The aim is to identify, among 10 crystals that contain cadmium, a crystal whose Young's modulus is 88.4 GPa to within 1.0 GPa. Candidates are calculated one after another with Stillinger-Weber using LAMMPS 22 Jul 2025.

Values of volume per atom from earlier calculations are available for all candidates and are shown here.

```
candidate     structure  volume per atom (Å³)
Cd6Te3Se2S         P3m1                30.199
Zn5CdTeSe3S2         Cm                23.565
Zn3Cd2Te3Se2        R3m                28.055
ZnCdHg4Se6           Cm                27.110
Zn2Cd2Te2SeS       P3m1                27.309
Cd5HgSe3S3         P3m1                26.295
Cd3TeSeS             Cm                28.607
CdHg2Se3             Cm                27.998
Cd4Te3S            Pmm2                31.455
ZnCd4HgS6            Cm                23.987
```

In earlier results for crystals that contain cadmium, the Young's modulus was mostly lower when the volume per atom was larger. This tendency is used to select among the candidates.

The first candidate is ZnCdHg4Se6, with a Young's modulus of 58.9 GPa.

This result is too low. A crystal with a smaller volume per atom is therefore next. This is Zn5CdTeSe3S2, with a volume per atom of 23.565 Å³. It gives 91.5 GPa.

A linear estimate from the last two results places the target near a volume per atom of 23.902 Å³. The closest remaining candidate is ZnCd4HgS6, at 23.987 Å³, which yields 88.4 GPa.

This crystal is the one that was sought, and the search ends here.